Which shear strain ε_xy gives GaAs (zinc blende) an energy above the undeformed crystal of 1.4 meV/atom? A deviation of up to 0.3 meV/atom is accepted. The energy above the undeformed crystal is calculated with r2SCAN in the unnamed code. Calculations can be done for +0.29, +0.57, +0.86, +1.14, +1.43, +1.71 and +2 % and for no other setting.

At +1.71 %, the result is 5.0 meV/atom. Current value: too high. Because the energy rises as the crystal is deformed further, we move to +1.14 %. Result: 2.2 meV/atom. The value is still short of the target, though moving the right way. The next run, at +0.86 %, gives 1.3 meV/atom. This is within the tolerance. The search ends.